## How the thickness of a film with (001) faces sets the density of states near the Fermi level of TiNiSi (Pnma)

In this example, the question is at which thickness of a film with (001) faces the density of states near the Fermi level of TiNiSi (Pnma) reaches 1.168 states/eV per atom, within 0.020 states/eV per atom. To answer it, we run calculations with LDA in SIESTA 5.4.2. One detail to keep in mind is that the crystal structures were relaxed with PBE before these calculations were made. Keep in mind that runs can only be done at the following settings: 3.5, 7, 10.5 and 14.1 Å.

To begin, a run at 14.1 Å yields 0.691 states/eV per atom.

Because we started at an extreme setting and the result was too low, there is only one direction left to go. Next comes 7 Å, which gives 1.030 states/eV per atom.

Since the last step helped but did not go far enough, we continue to 3.5 Å, which yields 1.171 states/eV per atom.

Here the result matches the target of 1.168 states/eV per atom within the tolerance, and the search ends.